# Tuning the ionisation energy of ZrHfS4 (single layer) by biaxial strain in its plane

Target: an ionisation energy of 6.888 eV for ZrHfS4 (single layer), within 0.010 eV. Calculations with LAK in VASP 6.6.1 search over biaxial strain in its plane. The geometries come from an earlier relaxation with PBEsol. Runs can be made at 0, +0.75, +1.5 and +3 % and at no other settings.

At 0 %, the result is 6.834 eV. The first run used the extreme setting and gave a value that is too low, so only settings on one side remain. The next is +1.5 %, which gives 6.943 eV. A straight line through the last two runs reaches the target at about +0.74 %. The nearest available setting, +0.75 %, gives 6.891 eV. That meets the target of 6.888 eV within tolerance. The search stops here, after three runs.